Locating the biaxial strain in the (100) plane at which YAl4GaN6 (Cm) attains a target minimum direct gap

At which biaxial strain in the (100) plane does the minimum direct gap of YAl4GaN6 (Cm) come to 2.52 eV, within 0.01 eV? This question is addressed by PBEsol calculations performed with Quantum ESPRESSO 7.5. The settings considered here are limited to 0, +1.5, +3 and +4.5 %.

Starting at 0 %, we obtain 2.94 eV. The starting setting lay at the end of the available range and produced a value that was too high. Only settings on one side are thus admissible, and +1.5 %, tested next, gives 2.77 eV. Moving further in the same direction, to +4.5 %, is required, as the last step did not go far enough. The result is 2.49 eV. Since the target falls between the values obtained at +1.5 % and +4.5 %, an intermediate setting, +3 %, is chosen next. It gives 2.52 eV. The target is reproduced within the tolerance, and the search terminates at this point.